We set out to find which of 8 crystals that contain oxygen has a band gap of 6.0 eV, within 0.2 eV, calculating the band gap with HISS in the unnamed code for one candidate at a time. The geometries entering these calculations come from an earlier relaxation with r2SCAN. We started from the known mean atomic mass of all candidates, given in the table below.

| candidate | structure | mean atomic mass (u) |
|---|---|---|
| LaAlO3 | R-3c | 42.78 |
| Ba2ScZrO6 | Fm-3m | 50.68 |
| Ba2ScSnO6 | Fm-3m | 53.43 |
| Al2O3 | R-3c | 20.39 |
| Ba2ScTiO6 | Fm-3m | 46.35 |
| BaTiO3 | Amm2 | 46.64 |
| MgCd2O3 | P3m1 | 49.52 |
| LiIO3 | P6_3 | 36.37 |

Among crystals that contain oxygen, a higher mean atomic mass has generally gone together with a smaller band gap in earlier results, so the search was steered accordingly.

1. Our starting point was Ba2ScSnO6, for which the calculation gave 0.0 eV.
2. The result was too low. We therefore chose a candidate with a lower mean atomic mass, LaAlO3 with 42.78 u, and obtained 6.1 eV.

With this result the sought crystal had been found, and no further candidates were examined.